I searched for the biaxial strain in the (0001) plane that gave HfSiC2 (P6_3mc) a minimum direct gap of 2.13 eV within 0.04 eV, calculating each setting with HSE06 in VASP. I used structures that had been relaxed beforehand with PBEsol. The set of settings open to calculation was -1.6, -0.8, 0, +0.8 and +1.6 %, and nothing else.

My first run was at 0 %. It gave 1.82 eV. The value was below the target, but a single run gave no direction, so I tried −0.8 % as well. That gave 1.59 eV. A straight line through the last two runs reached the target at about +1.08 %. The nearest available setting was +0.8 %, which gave 1.98 eV. From a linear estimate based on the last two runs, the target lay at about +1.42 %. I used +1.6 %, the nearest setting available, and got 2.14 eV. That was within the tolerance of the target, so the search stopped there.